Among 12 crystals that contain indium, one with a volume per atom of 30.308 Å³ within 0.700 Å³ is sought. Candidates are calculated one after the other with PBEsol using VASP.

The table below gives the mean atomic mass of the candidates, known before the search begins.

\begin{tabular}{lrr}
\hline
candidate & structure & mean atomic mass (u) \\
\hline
AlIn3Sb2As2 & Pm & 96 \\
Al4In6As2P7N & Pm & 59 \\
AlGaIn2Se6 & P1 & 80 \\
GaInTe2H2 & Pmm2 & 74 \\
Ba2LaInCu2O7 & Pmm2 & 59 \\
Ga4InP5 & R3m & 55 \\
AlIn5Sb6 & P3m1 & 111 \\
Y2Sc3Al3InN9 & P31m & 35 \\
ZnIn2O4 & I4/mmm & 51 \\
Al3GaIn2As3P3 & Cm & 58 \\
ScAl4GaIn2O12 & P1 & 32 \\
YAlInN3 & P3m1 & 45 \\
\hline
\end{tabular}

The choice of candidates draws on earlier results for crystals that contain indium, which indicate that a higher mean atomic mass mostly goes together with a larger volume per atom.

The calculation for Al4In6As2P7N, taken first, gives 22.649 Å³.

The result is below the target, which points to a crystal with a higher mean atomic mass. For AlGaIn2Se6, with a mean atomic mass of 80 u, the value obtained is 26.860 Å³.

Drawing a straight line through the two most recent results, the target corresponds to a mean atomic mass of roughly 97 u. Among the candidates left, AlIn3Sb2As2, with 96 u, lies closest, and its calculation gives 29.946 Å³.

As this value is within the tolerance of the target, the search is concluded, and this crystal is the one sought.